Among 16 crystals that contain germanium, the workflow seeks one with a mean nearest-neighbour distance within 0.0500 Å of 2.5902 Å, calculating the mean nearest-neighbour distance with PBEsol in VASP 6.6.1 for one candidate at a time. Each candidate is listed with its known mean atomic mass:

```
candidate       structure  mean atomic mass (u)
GeSe2              C222_1                    77
Fe3Ge          Cu3Au type                    60
Ba4GeBr4            P-43m                   105
Ta2VWSi6Ge2          I4mm                    76
Ni2Pd4GeSn2            Pm                    95
TaGe2              P6_222                   109
FeNi2Ge            P4/mmm                    61
Si7Ge8Sn               Pm                    56
GeSn          zinc blende                    96
GeSeS                  Pc                    61
GeSnTe2            P4/mmm                   112
LiSiGe                R3m                    36
Li2Ge2O5             Ccc2                    27
NbRhGe       half-Heusler                    89
Mn3Co2NiGe6          Cmmm                    65
HfGeO4             P4/nbm                    53
```

Earlier results for crystals that contain germanium indicate that those with a higher mean atomic mass mostly have a larger mean nearest-neighbour distance, and the search uses this.

The search starts with Si7Ge8Sn, whose mean nearest-neighbour distance comes out as 2.4036 Å.

The result lies below the target, so the search moves to a higher mean atomic mass. Mn3Co2NiGe6, at 65 u, gives 2.4302 Å.

To raise the result, GeSe2 is tried, with a higher mean atomic mass of 77 u. It gives 2.3783 Å.

For GeSe2, the result moved the wrong way despite its mean atomic mass, so the rule of thumb is not exact. The search goes on. Next, with a higher mean atomic mass: NbRhGe (89 u), giving 2.5577 Å.

The target is met by NbRhGe with 2.5577 Å, after four runs.